Calculations with PBEsol in VASP were made to find at which strain along [11-20] under uniaxial stress the density of Pd3Pb2S2 (R-3m) would come to 9.426 g/cm³, with a tolerance of 0.006 g/cm³. No settings other than -2, -1, 0, +1 and +2 % could be used for the runs.

At 0 %, the first calculation yielded 9.412 g/cm³. The value obtained so far was too low. Since stretching a crystal usually lowers its density, the next run used -2 %, which gave 9.472 g/cm³.

Because the target fell between the results obtained at -2 % and 0 %, the following run was made at -1 %. It gave 9.441 g/cm³. The results for -1 % and 0 %, two neighbouring settings, bracketed the target of 9.426 g/cm³ without either lying within the tolerance, so no setting was found. The closest result, 9.412 g/cm³, came from 0 %. A linear estimate put the crossing at about -0.5 %.